Target: volume per atom = 12.136 Å³ ± 0.300 Å³. Candidates: 8 crystals with the rutile structure. Method: TM in VASP, one candidate per run.

Known mean atomic mass of the candidates:

| candidate | mean atomic mass (u) |
|---|---|
| SnO2 | 50.2 |
| HfO2 | 70.2 |
| IrS2 | 85.4 |
| MgF2 | 20.8 |
| IrO2 | 74.7 |
| WO2 | 71.9 |
| TiO2 | 26.6 |
| IrSe2 | 116.7 |

In earlier results for crystals with the rutile structure, the volume per atom mostly rises with the mean atomic mass: a higher mean atomic mass goes with a larger volume per atom. The candidates are chosen accordingly. IrS2 is calculated first. Its volume per atom is 17.438 Å³. Since the value lies above the target, SnO2 is chosen for its lower mean atomic mass of 50.2 u. It yields 12.303 Å³. The tolerance is met, and this crystal is the one looked for. The search took two runs.